# Search among crystals of space group P4mm for a given Young's modulus

Goal: which of 13 crystals of space group P4mm has a Young's modulus of 136.89 GPa, within 5.00 GPa? Young's modulus calculated one candidate at a time, with SevenNet-0 in SevenNet.

The table lists the volume per atom for each candidate. These values come from earlier calculations.

```json
[
  {"candidate": "Nb2Cr2CN", "volume per atom (Å³)": 11.3},
  {"candidate": "NiCu2Ag", "volume per atom (Å³)": 13.1},
  {"candidate": "Ti2V2Mn2FeCo", "volume per atom (Å³)": 12.4},
  {"candidate": "TiCr2MoC2", "volume per atom (Å³)": 10.8},
  {"candidate": "FeCo2Pd", "volume per atom (Å³)": 12.3},
  {"candidate": "SrCaCr2Bi4", "volume per atom (Å³)": 29.2},
  {"candidate": "Sr2SnPbO6", "volume per atom (Å³)": 15.0},
  {"candidate": "NiAgRu2", "volume per atom (Å³)": 14.1},
  {"candidate": "Mn3Ni2Pt3", "volume per atom (Å³)": 13.5},
  {"candidate": "Co2NiAg", "volume per atom (Å³)": 12.5},
  {"candidate": "BaSrTiNbO6", "volume per atom (Å³)": 13.4},
  {"candidate": "Sc2Al3GaN6", "volume per atom (Å³)": 9.8},
  {"candidate": "FeCo2Ni", "volume per atom (Å³)": 10.8}
]
```

We pick using a trend seen before in crystals of space group P4mm. Those with a larger volume per atom mostly have a lower Young's modulus. The trend is not assumed beyond crystals of space group P4mm.

Began with Mn3Ni2Pt3, which gives 104.42 GPa. This is below the target, so a crystal with a smaller volume per atom is next: Nb2Cr2CN, with 11.3 Å³. It gives 198.50 GPa. Linear estimate for volume per atom: 12.7 Å³. Co2NiAg is closest among those left, with 12.5 Å³. Value 103.05 GPa. From the last two results, a straight line points to a volume per atom of about 12.1 Å³. Ran FeCo2Pd (12.3 Å³): 136.29 GPa. This crystal is the one we wanted. Search done after four runs.